Which of the crystals of space group P4/mmm that contain iridium reaches a chosen Fermi velocity

We look among 15 crystals of space group P4/mmm that contain iridium for one whose Fermi velocity equals 8.065 ×10⁵ m/s to within 0.100 ×10⁵ m/s. Each candidate in turn receives a PBEsol calculation in VASP.

Previous calculations provide the mean nearest-neighbour distance of all candidates, and the following table summarizes them.

```
candidate	mean nearest-neighbour distance (Å)
MnAl2Ir	2.56
Cu2AgIr	2.59
Hf2NiIr	2.74
VIr	2.65
TaCu2Ir	2.62
NiIr3	2.61
Ti2CuIr	2.64
TaIr2W	2.75
AlRh2Ir	2.63
IrRuSi2	2.55
TaRhIr2	2.74
TiTaIr2	2.68
TaVIr2	2.66
In2Ir	2.79
TaIr2Mo	2.74
```

For crystals of space group P4/mmm that contain iridium, previous results indicate that mean nearest-neighbour distance and Fermi velocity mostly rise together, so that a larger mean nearest-neighbour distance points to a higher Fermi velocity. This serves as a guide in the search.

We begin with TiTaIr2, which gives 4.174 ×10⁵ m/s.

Too low a value calls for a larger mean nearest-neighbour distance. With 2.75 Å, TaIr2W fits, and its calculation yields 6.210 ×10⁵ m/s.

We are below the target and move to In2Ir, whose mean nearest-neighbour distance of 2.79 Å is larger. This gives 8.121 ×10⁵ m/s.

This is the crystal the search looks for, and the search ends after three runs.